Which of 10 films with (010) faces reaches a minimum direct gap of 2.2 eV, within 0.1 eV, is settled by calculation. With PBE in VASP 6.6.1, the candidates are treated one at a time.

The following table gives, for each candidate, the mean nearest-neighbour distance obtained in earlier calculations.

```
candidate         crystal structure    film  mean nearest-neighbour distance (Å)
AlB2N3(010)                      Cm   7.9 Å                                1.531
GaAlSb2(010)                     Cm  11.0 Å                                2.681
Pb3TeSe2(010)                  C2/m  13.4 Å                                2.950
BeCd2Se2S(010)                 Imm2  12.3 Å                                2.352
Bi3SbTe5Se(010)                  Cm   8.6 Å                                2.834
AlGa2InP4(010)                   Cm   4.0 Å                                2.336
NbVO5(010)                       Cm   5.6 Å                                1.737
Cd2SiO4(010)                   Pbam   4.9 Å                                1.921
BiSb3Te3Se3(010)                 Cm   4.2 Å                                2.681
AlGa3As2P2(010)                  Cm   4.0 Å                                2.347
```

For films with (010) faces, previous results indicate that the mean nearest-neighbour distance and the minimum direct gap tend to move in opposite directions, those with a larger mean nearest-neighbour distance mostly having a smaller minimum direct gap. We use this to pick candidates.

1. We begin with Cd2SiO4(010) and obtain 0.4 eV.
2. Too low. Following the rule of thumb, we choose AlB2N3(010), whose mean nearest-neighbour distance of 1.531 Å is smaller, and find 2.4 eV.
3. A linear estimate from the last two results places the target near a mean nearest-neighbour distance of 1.570 Å. The closest candidate left is NbVO5(010), with 1.737 Å. It yields 2.1 eV.

Its result lies within the tolerance of the target, so this is the crystal sought, found after three runs.